### Searching over share of S replaced by Se for a target band gap in CuCSN (R3m)

Our question: at what share of S replaced by Se does the band gap of CuCSN (R3m) reach 2.977 eV, within 0.020 eV? We answer it with G0W0@PBEsol calculations in VASP. A note on structures. These were relaxed with HSE06 before the calculations here. Keep in mind that we cannot pick any setting we like. Runs exist for 0, 25, 50, 75 and 100 % and nothing else.

Run one, at 0 %, gives 3.111 eV. We started at the extreme setting. The value was too high. So we can only move in one direction, and 50 % comes next. It gives 2.918 eV. A linear estimate from the last two runs puts the target near 35 %. We take the closest setting we have, 25 %. The result is 3.015 eV. The search ends without a match. Settings 25 % and 50 % are neighbours, and the target of 2.977 eV falls between their results. Neither result is close enough. The nearer one is 25 %, at 3.015 eV. Drawing a straight line between them, we would expect the target at about 35 %.